Calculations with LDA in SIESTA are used to locate the thickness of a film with (110) faces at which the band gap of InP (zinc blende) equals 1.044 eV to within 0.030 eV. The structures had been relaxed with PBEsol before these calculations. Runs are available only at 4.2, 8.4, 12.5 and 16.7 Å.

At 12.5 Å, the starting point, the result is 1.152 eV.

Too high, but one run gives no direction. A second run at 8.4 Å yields 1.267 eV.

Reversing direction, the run at 16.7 Å gives 1.032 eV.

This meets the target of 1.044 eV within the allowed deviation. No further runs are needed.